**SnS2 (P6_3mc): mean nearest-neighbour distance as a function of biaxial strain in the (0001) plane**

This entry seeks the biaxial strain in the (0001) plane at which SnS2 (P6_3mc) has a mean nearest-neighbour distance of 2.598 Å. A deviation of 0.002 Å is accepted. The runs use PBE+D3(BJ) in the unnamed plane-wave code. The permitted settings are -1.6, -0.8, 0, +0.8 and +1.6 %. Runs at other settings are not possible.

The search starts at 0 %. The value there is 2.583 Å. The result up to now is too low. The relevant fact is that stretching a crystal usually moves its atoms apart. This points toward +0.8 %. At +0.8 % the value is 2.591 Å. A straight line through the last two runs reaches the target at about +1.50 %. The nearest available setting is +1.6 %. It gives 2.599 Å. The result matches the target of 2.598 Å within the tolerance. The search stops after three runs.